Using GPAW 26.7.0 with HSE06@PBE, several runs were made to find the biaxial strain in the (0001) plane at which Zn2GeSnO6 (R3) has a minimum direct gap of 3.09 eV, allowing a difference of 0.01 eV. The crystal structures used here had been relaxed beforehand with a different method, PBEsol. Calculations can only be carried out at the following settings: -1.6, -0.8, 0, +0.8 and +1.6 %.

The first run, at 0 %, gives 3.25 eV. Because the result is too high and the direction is not yet known, a second run is made at +1.6 %. This gives 3.09 eV. This meets the target of 3.09 eV within the tolerance, and the search ends.